How the strain along [100] under uniaxial stress sets the band gap of ZnSnAsP (I2_12_12_1)

The question here is at which strain along [100] under uniaxial stress the band gap of ZnSnAsP (I2_12_12_1) comes to 1.037 eV, to within 0.008 eV. Calculations with G0W0@r2SCAN in VASP are used to find it. The crystal structures were not relaxed with the same method. That step had already been done with HSE06. Only the following settings can be computed: 0, +1.2, +2.4 and +3.6 %.

We start with 0 % and obtain 1.147 eV. Too high at the first, end-of-range setting. That leaves settings on one side only. The next, +1.2 %, gives 1.095 eV. If we draw a straight line through the last two results, it meets the target near +2.5 %. We therefore run at +2.4 %, the closest available setting, and obtain 1.041 eV. With this, the target of 1.037 eV is met within the tolerance, and we stop.